For CaMgC2O6 (R-3), runs with PET-MAD-S 1.6 in UPET 0.3.1 search for the pressure that brings the volume per atom to 9.846 Å³, within 0.040 Å³. Sampling is restricted to 0, 3, 6 and 9 GPa, with nothing in between.

At 0 GPa, the first run gives 10.650 Å³.
It is known that pressure lowers the volume per atom. With the current value too high, that points to 3 GPa, and the run there gives 10.334 Å³.
A straight line through the last two runs reaches the target at about 7.6 GPa. The nearest available setting, 9 GPa, gives 9.821 Å³.
The target of 9.846 Å³ is met within the tolerance, and the search is complete after three runs.

The table gives every run in order of execution.

```
pressure (GPa)	volume per atom (Å³)
0	10.650
3	10.334
9	9.821
```